Which of 10 crystals that contain nickel has a mean nearest-neighbour distance of 2.03 Å, within 0.03 Å? The mean nearest-neighbour distance is calculated with PBEsol in GPAW 26.7.0, one candidate at a time.

Each candidate comes with a known mean atomic mass:

```
candidate             structure  mean atomic mass (u)
LaNiO3         cubic perovskite                  49.1
Ni2PdPt                   I-4m2                 104.7
Ni3PtSi2Ge2                  Pm                  71.6
NiO                    P4_2/mmc                  37.3
NiCu4Ag                      Pm                  70.1
Ti2TaNbAl8Ni4              Fmm2                  51.3
V2NiPtSi2                   R3m                  68.6
CrNi2B3                    Amm2                  33.6
NiAuPdSb                   P3m1                 121.0
LuNi2GeB2                I4/mmm                  64.4
```

Earlier results for crystals that contain nickel show a pattern. Those with a higher mean atomic mass mostly have a larger mean nearest-neighbour distance. That helps steer the search.

1. First up is Ni3PtSi2Ge2, with a result of 2.32 Å.
2. That is too high, so the next candidate should have a lower mean atomic mass. The choice is NiO, whose mean atomic mass is 37.3 u. It gives 1.86 Å.
3. Following a straight line through the last two points leads to a mean atomic mass of about 50.0 u. Among the remaining crystals, LaNiO3 is closest, at 49.1 u. It yields 2.05 Å.

This crystal is the one the search was looking for.